## Comparing crystals of space group P3m1 against a target minimum optical phonon frequency

The aim is to find, among 14 crystals of space group P3m1, a crystal with a minimum optical phonon frequency of 56 cm⁻¹ within 4 cm⁻¹. Candidates are calculated one after another with PET-MAD-S 1.6 in UPET 0.3.1. For each candidate, the bulk modulus is already available from earlier calculations.

| candidate | bulk modulus (GPa) |
|---|---|
| Si5Ge | 85 |
| GePb2C | 55 |
| GaB2P3 | 126 |
| Mg4TeSe2S | 46 |
| Mg2Hg2TeSe3 | 44 |
| Ga5InAs2N4 | 80 |
| Zn6TeSe2S3 | 64 |
| Zn5Hg3SeS7 | 64 |
| Hg6Se5S | 48 |
| Cd2PCl | 33 |
| Cu2AgSb | 83 |
| GaInAs2 | 58 |
| Cd5HgTe4Se2 | 40 |
| TaVC | 223 |

The choice here is guided by earlier results for crystals of space group P3m1: a higher bulk modulus mostly comes with a higher minimum optical phonon frequency. Calculating Mg2Hg2TeSe3 first gives a minimum optical phonon frequency of 20 cm⁻¹. Since the value is too low, we turn to Cu2AgSb, with a higher bulk modulus of 83 GPa. The result is 25 cm⁻¹. This is too low, so a crystal with a higher bulk modulus is tried next: GaB2P3, whose bulk modulus is 126 GPa. It gives 113 cm⁻¹. Next comes Si5Ge, whose bulk modulus of 85 GPa is closest to the linear estimate of 98 GPa. Its result is 58 cm⁻¹. This is the crystal that was sought, and no further candidates need to be checked.